Selection of a crystal by elastic constant C33 from crystals that contain tantalum

Among 11 crystals that contain tantalum, we search for one with an elastic constant C33 of 313 GPa, within 10 GPa. Candidates are calculated one at a time with r2SCAN in the unnamed code. Earlier calculations give the mean nearest-neighbour distance of each candidate, listed below.

| candidate | structure | mean nearest-neighbour distance (Å) |
|---|---|---|
| TaNb2VC4 | I-4m2 | 2.182 |
| Ta3Al2W3 | R32 | 2.606 |
| TiTa3Al2C2 | P3m1 | 2.328 |
| TaPbS2 | P6_3/mmc | 2.593 |
| TaN | wurtzite | 1.962 |
| HfTa3C4 | P4/mmm | 2.236 |
| TaRuGe | P4/nmm | 2.609 |
| TaMoN | P3m1 | 2.140 |
| TaSiC2 | P-4m2 | 1.969 |
| HfTi2TaN4 | I-4m2 | 2.158 |
| TiTaW2 | P4/mmm | 2.771 |

In crystals that contain tantalum, earlier results link a larger mean nearest-neighbour distance mostly to a lower elastic constant C33. This trend guides which candidate comes next.

The elastic constant C33 of HfTa3C4, the first candidate, comes out as 660 GPa. Since the value exceeds the target, TiTaW2 follows, with a larger mean nearest-neighbour distance (2.771 Å) and a result of 312 GPa. This is within tolerance of the target, 313 GPa, so this crystal is the one sought. The search took two runs.